## Selecting a crystal by effective electron mass among crystals of space group I-4

Here, 10 crystals of space group I-4 are candidates, and the task is to find one whose effective electron mass is 0.953 mₑ, within 0.040 mₑ. Effective electron mass is calculated for each in turn with TASK in GPAW. Relaxation of the structures had been done with r2SCAN in advance. Values of the band gap from earlier calculations are collected below for all candidates.

```
candidate    band gap (eV)
Ca2SiGeN4            5.280
InCu2BS4             2.062
ZnCdSn2As4           0.565
CdCuAgSnSe4          0.373
GaAuSiSe4            2.072
GaCuSiSe4            2.370
GaAsS4               2.558
CaMgSi2P4            2.187
AlAgSiTe4            2.062
GaAgSiSe4            2.876
```

The choice is guided by earlier results for crystals of space group I-4: those with a larger band gap mostly have a larger effective electron mass. Starting with CaMgSi2P4, the effective electron mass comes out as 0.842 mₑ. Too low. Next comes GaAsS4, whose band gap is larger at 2.558 eV, and it gives 0.956 mₑ. Here the result falls within the tolerance, identifying this crystal as the one looked for.